TaNbP2 (C2): choice of share of P replaced by N for a target density

Question: which share of P replaced by N brings the density of TaNbP2 (C2) to 10.4 g/cm³, within 0.1 g/cm³? Method: PET-OMAD-S in UPET 0.3.1. No setting other than 0, 33.3, 66.7, 83.3 and 100 % is open for a run.

The first calculation is done at 83.3 %. It gives 11.1 g/cm³. Too high. A single run cannot show the direction, so 33.3 % is tried next. It gives 9.6 g/cm³. The next setting comes from a straight line through the last two runs, which gives about 60 %. The nearest available choice is 66.7 %. The run there gives 10.4 g/cm³. The result meets the target within the tolerance. No further runs are needed.